**Pressure required for a given Debye temperature of NaCl (rock salt)**

The objective is a Debye temperature of 353.58 K for NaCl (rock salt), to within 3.00 K, by adjusting the pressure. Each run is a PET-OMAD-S calculation in UPET 0.3.1. Calculations are available only at the following settings: 0, 2, 4 and 6 GPa.

At 0 GPa, the initial run gives 311.13 K. The first run, at the extreme setting, fell short of the target. The search is thus confined to one side, and the next run, at 2 GPa, gives 337.04 K. Drawing a straight line through the two most recent results gives an estimate of about 3.3 GPa. At 4 GPa, the nearest setting available, the value is 354.45 K. The result is close enough to the target, and the search stops after three runs.

The runs described above are listed below in the order in which they were made.

```
pressure (GPa)  elastic Debye temperature (K)
0                                      311.13
2                                      337.04
4                                      354.45
```